The aim here is to find the biaxial strain in the (0001) plane at which PtSe2 (CdI2 type) has a maximum zone-centre phonon frequency without LO shift of 223.45 cm⁻¹, give or take 0.70 cm⁻¹. Each run uses vdW-DF-C09 in SIESTA 5.4.2. Runs can be done only at -1.2, 0, +1.2 and +2.4 %, and at no other settings.

At 0 %, the first result is 219.42 cm⁻¹. This is too low, and the right direction is not yet known. At +1.2 %, the second run gives 213.94 cm⁻¹. Drawing a straight line through the last two results puts the target near −0.9 %. We run the nearest available setting, −1.2 %, and get 223.03 cm⁻¹. At −1.2 % the result is 223.03 cm⁻¹, which meets the target of 223.45 cm⁻¹. That took three runs.